# Which strain along [010] under uniaxial stress brings the maximum zone-centre vibration frequency of FeSbO4 (Cmmm) to a set value

Using MACE-MPA-0 in MACE 0.3.16, we calculate the maximum zone-centre vibration frequency of FeSbO4 (Cmmm) at several values of the strain along [010] under uniaxial stress until it reaches 642.7 cm⁻¹, within 1.0 cm⁻¹. Here the available settings are -1.2, 0, +1.2 and +2.4 %, and results exist for no others.

At 0 %, the first run gives a value of 654.1 cm⁻¹. That lies above the target. To learn which way to move, we add a run at −1.2 %, which gives 661.6 cm⁻¹.

This moved away from the target, so we turn round and try +2.4 %, on the other side, obtaining 639.4 cm⁻¹. The target now lies between the results at 0 % and +2.4 %, so the next run is at +1.2 %, between the two. It gives 646.8 cm⁻¹. The target of 642.7 cm⁻¹ lies between the results for +1.2 % and +2.4 %, which are neighbouring settings, yet neither result is within the tolerance. The closer of the two is +2.4 %, with 639.4 cm⁻¹, and a straight line between the two results reaches the target at about +1.9 %.